Among 14 crystals of space group I-42d, we look for one whose effective hole mass comes to 1.395 mₑ, allowing 0.030 mₑ. The effective hole mass is obtained with PBEsol in SIESTA, candidate by candidate. As a starting point, the band gap of each candidate is taken from earlier calculations and shown in the table.

```
candidate  band gap (eV)
SnS2               1.550
MgSiN2             3.327
MgSnN2             1.023
LiGaSe2            2.117
AlAuS2             0.983
Zr2SiN4            1.210
GaCuS2             1.016
LiGaS2             2.958
Hf2SiN4            1.382
CaSiAs2            0.778
Ga2SiSe            0.968
GeSe2              1.182
NaGaS2             2.608
La2PbS4            2.072
```

Among crystals of space group I-42d, a larger band gap has mostly gone together with a larger effective hole mass in earlier results, and the search makes use of this.

We begin with La2PbS4, which gives 0.882 mₑ.

Being too low, the value points to a larger band gap. Accordingly, MgSiN2 (3.327 eV) is calculated next, giving 1.387 mₑ.

That matches the target of 1.395 mₑ within the tolerance, so this is the crystal that was looked for.